The aim is to find the biaxial strain in the (001) plane at which the band gap of SiGeSn2O8 (Pm) equals 1.89 eV to within 0.02 eV. Calculations were performed with revTPSS in VASP 6.6.1. The calculations used crystal structures that had been relaxed with PBEsol. Calculations are available only at -1.5, -0.75, 0, +0.75 and +1.5 %.

The search starts at +0.75 %, with a result of 1.61 eV.
As the value is below the target and its dependence on the setting is not yet known, a further run was made at +1.5 %, yielding 1.53 eV.
Drawing a straight line through the last two points places the target at about -1.87 %. The run at -1.5 %, the nearest available setting, gives 1.89 eV.
This is within the tolerance, and the search ends after three runs.

The runs described above are listed below in the order in which they were performed.

| strain (%) | band gap (eV) |
|---|---|
| 0.75 | 1.61 |
| 1.5 | 1.53 |
| -1.5 | 1.89 |